# Finding the pressure that gives Ti4Si3Ge (P2/m) a chosen lattice parameter a

At which pressure does Ti4Si3Ge (P2/m) reach a lattice parameter a of 4.06 Å, within 0.01 Å? We answer this with LDA calculations in CP2K. Only the settings 0, 5, 10 and 15 GPa are available for runs.

Starting at 0 GPa, the calculation yields 4.27 Å. So far the result is too high. Given that pressure usually shortens the lattice parameters, 10 GPa is the natural next step, and it gives 4.06 Å. This lies within the tolerance of the target, so the search ends after two runs.